## Matching a set band gap: survey of sheets that contain aluminium

Which of 11 sheets that contain aluminium has a band gap of 4.483 eV, within 0.200 eV? Candidates are calculated one by one, using r2SCAN+D3(BJ) in VASP.

Earlier calculations give the following values of mean nearest-neighbour distance for the candidates.

```
candidate,form,mean nearest-neighbour distance (Å)
ScAlSe3,single layer,2.446
ScAlCl6,single layer,2.348
AlTe,single layer,2.604
Al8Te2Se3S3,2 layers,2.423
Mg2Al2Se5,single layer,2.452
AlClO,3 layers,2.001
AlCl3,2 layers,2.318
AlIn2Se3,2 layers,2.493
AlSb,2 layers,2.793
Al4TeSeS2,single layer,2.373
AlSe,5 layers,2.448
```

Earlier results for sheets that contain aluminium show that those with a larger mean nearest-neighbour distance mostly have a smaller band gap. This guides the choice of candidates.

The first calculation, for ScAlSe3, yields 1.590 eV.

This is below the target, so a crystal with a smaller mean nearest-neighbour distance was chosen next: AlCl3, whose mean nearest-neighbour distance is 2.318 Å. It gives 6.113 eV.

From the last two results, a linear estimate puts the target at a mean nearest-neighbour distance of roughly 2.364 Å. Among those left, Al4TeSeS2 is nearest with 2.373 Å. It yielded 1.805 eV.

The last two results, joined by a straight line, point to a mean nearest-neighbour distance of about 2.339 Å. ScAlCl6, with 2.348 Å, is the closest remaining candidate and gives 4.381 eV.

This crystal fits the target, and the search stops here.